There are 9 films that contain lithium. We need one with a band gap of 5.76 eV within 0.10 eV. Each candidate is run separately with PBEsol in the unnamed plane-wave code.

Earlier runs already give the mean nearest-neighbour distance for all candidates. See the table.

```
candidate          crystal structure                     film  mean nearest-neighbour distance (Å)
LiInO2(100)                 I4_1/amd                   10.8 Å                                 2.14
Li2SO4(001)                   P2_1/c                    7.9 Å                                 1.60
LiNbO3(001)                     C2/c                   19.6 Å                                 1.90
NaLiAl2Se4(110)               C222_1                   13.2 Å                                 2.42
Li4InAg2Bi(11-20)                R3m                    9.3 Å                                 2.74
LiGdSe2(11-20)                  R-3m                    4.1 Å                                 2.55
Li4Ag2PbBi(11-20)                R3m                    9.4 Å                                 2.76
LiSc(100)                     P4/nmm                    8.0 Å                                 3.04
Li5Cd2(110)                        –  11 Å, Cd at the surface                                 2.84
```

Earlier results for films that contain lithium show that a larger mean nearest-neighbour distance mostly goes with a smaller band gap. This guides the choice. Start: Li5Cd2(110), with a band gap of 0.00 eV. Too low. Next is a crystal with a smaller mean nearest-neighbour distance: Li2SO4(001), at 1.60 Å. It gives 5.82 eV. This is the crystal that was looked for. The search ends after two runs.